At which biaxial strain in the (100) plane does the mean nearest-neighbour distance of ZnCdTeSe (Pmm2) come to 2.5604 Å, within 0.0008 Å? We find out with Stillinger-Weber in LAMMPS. Our data set gives results at -2.4, -1.6, -0.8 and 0 % only.

The search starts at 0 %, with a result of 2.5705 Å. Our current result is too high. Because stretching a crystal usually moves its atoms apart, we choose −0.8 % next. That run gives 2.5652 Å.

The linear estimate from the last two runs is about −1.52 %. The nearest setting we can use is −1.6 %. The result is 2.5600 Å. This meets the target of 2.5604 Å. The search ends.